So here's the problem: for TaC (P6_3mc), what thickness of a film with (10-10) faces gives a mean nearest-neighbour distance of 2.045 Å, to within 0.002 Å? We'll work it out with PET-OMat-S calculations in UPET 0.3.1. The set of possible runs is limited to 5.9, 8.8, 11.8 and 14.7 Å.

The first run, at 11.8 Å, gives 2.057 Å.

The result is too high. To find out which direction helps, we make a second run at 8.8 Å, which comes out at 2.046 Å.

This is close enough to the target of 2.045 Å, and we can stop.